Among 10 crystals that contain lithium, we look for a minimum direct gap of 3.51 eV within 0.10 eV, calculating one candidate after another with LDA in GPAW. Before these calculations, all structures were relaxed with a different method, PBE+D3(BJ).

We start from the mean atomic mass of each candidate, already available and shown below.

```
candidate        mean atomic mass (u)
LiH2N (I-4)                      5.74
LiH2N (P-42_1m)                  5.74
LiSbNF (R3m)                    40.43
Li3AuH4O4 (Cm)                  23.82
LiPH2O2 (C2/m)                  11.99
LiAuICl (Pmm2)                  91.56
LiGaCl4 (C2/m)                  36.41
Li2P3 (C2/m)                    21.36
LiAsNF (R3m)                    28.72
LiInNCl (R3m)                   42.80
```

For crystals that contain lithium, earlier results link a higher mean atomic mass to a smaller minimum direct gap in most cases. Candidates are picked with this in mind. The first result, for LiInNCl, is 1.03 eV. This is too low, so the next candidate has a lower mean atomic mass: LiH2N (I-4), with 5.74 u. It gives 3.53 eV. This is within the tolerance, so this crystal is the one sought.